The task is to find a biaxial strain in the (0001) plane for TaNbC2 (P-6). At that biaxial strain in the (0001) plane, the volume per atom should be 12.65 Å³, within 0.03 Å³. Calculations with SevenNet-0 in SevenNet 0.13.0 answer this. The settings at which a calculation may be performed are restricted to -1.5, 0, +1.5 and +3 %.

At -1.5 %, the first run yields 12.07 Å³. So far the result was too low. It is known that stretching a crystal usually gives it more volume. That pointed to 0 % as the next setting. The run gave 12.25 Å³. A linear estimate from the last two runs points to about +3.3 %. The run at +3 % is the nearest possible. Its value is 12.67 Å³. The target is 12.65 Å³, and this is within the tolerance. We stop here.